The target is a band gap of 0.54 eV for ZrPtTe2Se2 (single layer), within 0.02 eV. We calculate with r2SCAN in VASP to locate the biaxial strain in its plane that gives it. Runs are available at -1.5, 0, +1.5 and +3 % and at no other setting.

A first calculation at 0 % gives 0.42 eV. This is too low, and one run does not show which way to go, so we try +3 % next. It gives 0.65 eV.

Drawing a straight line through the last two results places the target near +1.6 %. We take +1.5 %, the nearest setting we can use, and obtain 0.54 eV. That meets the target of 0.54 eV within the tolerance, and the search stops after three runs.

The table that follows summarizes the runs above, ordered as we make them.

```
strain (%)  band gap (eV)
0                    0.42
3                    0.65
1.5                  0.54
```